Here the question is which of 12 crystals of four elements reaches a density of states near the Fermi level of 0.279 states/eV per atom, give or take 0.020 states/eV per atom. The density of states near the Fermi level is computed for one candidate at a time, with SCAN in GPAW 26.7.0. The crystal structures used here had been relaxed beforehand with rev-vdW-DF2. We already have the mean atomic mass for each crystal, as follows.

```json
[
  {"candidate": "ReWTe2Se2", "structure": "P3m1", "mean atomic mass (u)": 130.53},
  {"candidate": "MgCuSn2H6", "structure": "Amm2", "mean atomic mass (u)": 33.13},
  {"candidate": "Si3Ge2Sn2C3", "structure": "P3m1", "mean atomic mass (u)": 50.30},
  {"candidate": "GaGe2SbTe5", "structure": "P3m1", "mean atomic mass (u)": 108.30},
  {"candidate": "CaZnSn2Se4", "structure": "P4mm", "mean atomic mass (u)": 82.35},
  {"candidate": "Si3Ge2SnC2", "structure": "P3m1", "mean atomic mass (u)": 46.53},
  {"candidate": "Ge2SnPbTe5", "structure": "P3m1", "mean atomic mass (u)": 123.24},
  {"candidate": "Ge2Sn2Pb3C3", "structure": "P3m1", "mean atomic mass (u)": 104.03},
  {"candidate": "AuSn2SbTe5", "structure": "P3m1", "mean atomic mass (u)": 132.68},
  {"candidate": "AuGe2SbTe5", "structure": "P3m1", "mean atomic mass (u)": 122.44},
  {"candidate": "AuPb2SbTe5", "structure": "P3m1", "mean atomic mass (u)": 152.35},
  {"candidate": "FeSbTe2S2", "structure": "P-6m2", "mean atomic mass (u)": 82.82}
]
```

The choice is guided by earlier results for crystals of four elements, in which a higher mean atomic mass mostly goes with a higher density of states near the Fermi level. AuGe2SbTe5 is the first candidate. Its result is 0.612 states/eV per atom. The value is too high. Si3Ge2Sn2C3, whose mean atomic mass is lower at 50.30 u, comes next and gives 0.194 states/eV per atom. Because the last result is too low, the next choice is CaZnSn2Se4, a crystal with a higher mean atomic mass (82.35 u). It gives 0.188 states/eV per atom. This goes against the rule: CaZnSn2Se4 is further from the target, not closer. The mean atomic mass evidently does not decide everything, and the search goes on. Because the last result is too low, the next choice is GaGe2SbTe5, a crystal with a higher mean atomic mass (108.30 u). It gives 0.267 states/eV per atom. The result is within the tolerance, so this is the crystal we were looking for.